On the shear strain between [001] and [110] required for a given band gap of MgO (rock salt)

For MgO (rock salt), the shear strain between [001] and [110] is sought at which the band gap comes to 5.56 eV, within 0.01 eV. Each run is a calculation with r2SCAN in the unnamed plane-wave code. The set of settings at which calculations were possible is limited to 0, +1.5, +3 and +4.5 %.

The search begins at +1.5 %, where the value obtained is 5.62 eV. The value lies above the target. To establish the direction in which to proceed, a second run is made at 0 %, with the result 5.68 eV.

Drawing a straight line through the two most recent results suggests about +3.0 %. The run is therefore made at +3 %, the nearest available setting, and yields 5.56 eV. The result is therefore within the tolerance, and the search concludes.